Which of 9 films that contain gallium has an ionisation energy of 4.92 eV within 0.03 eV? Candidates are calculated one after the other with HSE06 in VASP. All calculations used geometries relaxed beforehand with PBEsol. Values of band gap for each candidate, from earlier calculations, are listed below.

| candidate | crystal structure | film | band gap (eV) |
|---|---|---|---|
| GaCuSe2(110) | I-42d | 9.9 Å | 2.051 |
| Al2GaP3(11-20) | P3m1 | 9.7 Å | 1.653 |
| AlGaInSb3(11-20) | P3m1 | 8.9 Å | 1.296 |
| Ga5Sb3AsP(100) | – | 8 Å, P at the surface | 1.417 |
| Al2GaAs3(100) | Imm2 | 8.0 Å | 1.783 |
| Ga3Sb2As(100) | I-4m2 | 10.6 Å | 1.123 |
| AlGaInAs3(11-20) | P3m1 | 8.2 Å | 1.726 |
| Al2Ga2InP5(100) | I-4m2 | 3.9 Å | 2.450 |
| Ga3SbAsP(11-20) | P3m1 | 8.1 Å | 1.478 |

The selection uses a trend from earlier results for films that contain gallium: where the band gap is larger, the ionisation energy is mostly higher.

1. For GaCuSe2(110), the first candidate, the calculated ionisation energy is 5.87 eV.
2. Too high. Moving to a smaller band gap, the next run is Ga3Sb2As(100) (band gap 1.123 eV), with a result of 4.91 eV.

This crystal is the one sought, and the search ends.